Here we search 12 crystals that contain silicon for one with a density of 6.004 g/cm³, with a tolerance of 0.200 g/cm³. Each step is a revPBE calculation in SIESTA 5.4.2 for a single candidate. For every candidate, the mean atomic mass is already known. The table lists it.

```
candidate            mean atomic mass (u)
TaWSiN (Pmm2)                         102
Ni4Si3Ge (Pm)                          49
ZrTaSi4 (Amm2)                         64
Ti3NbSi4 (Pmmm)                        44
LaTaSi2O8 (I-4m2)                      42
Ni2PdPtSi4 (Pm)                        66
Ti2SiPb3O9 (P4/mmm)                    59
SiPbO3 (R32)                           57
NiIrRuSi6 (Imm2)                       58
SiO2 (C222_1)                          20
ZrSi3O8 (R3m)                          25
Zr3Ti4VSi8 (Pmm2)                      46
```

For crystals that contain silicon, earlier results suggest that a higher mean atomic mass usually goes with a higher density. This helps us decide which candidate to try.

To begin, we take ZrSi3O8, which gives 2.042 g/cm³.

To bring the value up toward the target, we try SiPbO3, with a higher mean atomic mass of 57 u. The result is 7.584 g/cm³.

From a linear estimate through the last two points, the target lay near a mean atomic mass of 48 u. The nearest candidate left was Ni4Si3Ge, with 49 u. Its result was 6.355 g/cm³.

A linear estimate from the last two results suggests a mean atomic mass of about 47 u. Among the crystals still left, Zr3Ti4VSi8 is nearest, at 46 u. Its result is 4.735 g/cm³.

The search is now finished, and it has not found the crystal we were after. From the rule behind the search and the values computed so far, the mean atomic mass should fall between 46 u and 49 u. Checking the remaining candidates shows that none of them is in this range. The nearest result came from Ni4Si3Ge, at 6.355 g/cm³.